# Searching crystals of space group P-43m for a given Young's modulus

Which of 11 crystals of space group P-43m has a Young's modulus of 407.3 GPa, within 9.0 GPa? To answer this, the candidates are calculated one at a time with PBE in CP2K. For each candidate, the formation energy is already known from earlier calculations. The following table gives these values.

```
candidate  formation energy (eV/atom)
K4SnS4                        -0.9465
SiGe7                          0.0139
SiSn3C4                        0.6663
Ge3C5                          0.7176
Si7Sn                          0.0921
Li3NbS4                       -1.1510
Si3Ge4Pb                       0.1583
Cs4SnS4                       -0.9732
NbAg3S4                       -0.5063
Rb4SnS4                       -0.9419
Al4SbAs3                      -0.3963
```

Among crystals of space group P-43m, the formation energy and the Young's modulus mostly rise together. So a higher formation energy points to a higher Young's modulus. This guides the next choice.

The first calculation is for SiGe7. Its Young's modulus is 112.9 GPa. Since this is too low, Ge3C5 is chosen next. Its formation energy, 0.7176 eV/atom, is higher. It gives 407.1 GPa. This crystal is the one sought. The search took two runs.